Calculations with PBE+D3(BJ) in VASP are used to determine the pressure at which the density of TiMoTe2Se2 (Pm) equals 6.996 g/cm³, within 0.010 g/cm³. Runs can be performed at 0, 0.5, 1 and 1.5 GPa, and at no other setting.

The first run, at 0 GPa, gives 6.872 g/cm³. It is known that pressure raises the density. As the value was too low, the search moved to 1 GPa, and the result was 7.025 g/cm³.

Since the results at 0 GPa and 1 GPa bracket the target, a run is made at 0.5 GPa, which lies between them. It gives 6.952 g/cm³. The target of 6.996 g/cm³ falls between the results for 0.5 GPa and 1 GPa, which are neighbouring settings. Both results miss it by more than the tolerance. The nearest is 1 GPa, which gives 7.025 g/cm³. On a straight line between the two, the target corresponds to roughly 0.80 GPa.